The question is at which pressure the mean nearest-neighbour distance of YAgO2 (P6_3/mmc) reaches 2.053 Å, within 0.003 Å. I answered it with PBEsol calculations in CP2K 2026.2. We can run the calculations at 0, 4, 8, 12 and 16 GPa and at no other setting.

A first calculation at 8 GPa returns 2.070 Å. So far the value is too high. The next setting follows from the fact that pressure usually brings the atoms closer together, which points to 16 GPa. Its result is 2.041 Å.

From the last two runs, a linear estimate lands at about 12.7 GPa. At 12 GPa, the closest setting available, the result is 2.054 Å. With this result inside the tolerance, the search is complete after three runs.

Below is each run in turn, in the same order as in the text above.

```
pressure (GPa)  mean nearest-neighbour distance (Å)
8                                             2.070
16                                            2.041
12                                            2.054
```